BPO4 (I-4): finding the biaxial strain in the (110) plane that gives the wanted band gap

Goal: a band gap of 8.251 eV for BPO4 (I-4), within 0.009 eV, by adjusting the biaxial strain in the (110) plane. Calculations: r2SCAN, VASP. Runs are possible at 0, +0.5, +1 and +1.5 % and at no other settings.

At 0 % the result is 8.276 eV.

Since the starting setting was already an extreme one and the result was too high, I could only move in one direction. The next run, with +0.5 %, gives 8.229 eV.

I stopped here without a setting that works. The neighbours 0 % and +0.5 % give results on either side of 8.251 eV, and neither falls within the tolerance. +0.5 % comes closest with 8.229 eV. Interpolating linearly between them gives about +0.27 %.